We want the biaxial strain in the (0001) plane at which Al3B3SbP2N3 (P31m) has a mean nearest-neighbour distance of 1.799 Å, with a tolerance of 0.001 Å. Each run is an HSE06 calculation in VASP. For this question, the set of allowed settings is fixed: -0.75, 0, +0.75 and +1.5 %.

Starting at 0 %, the calculation gives 1.794 Å. The next run uses +1.5 % and gives 1.805 Å. This choice follows from two facts: the value so far is too low, and stretching a crystal usually moves its atoms apart. A linear estimate from the last two runs puts the target near +0.68 %. We use the closest available setting, +0.75 %. It gives 1.799 Å. This lies within the tolerance around the target, and the search is complete after three runs.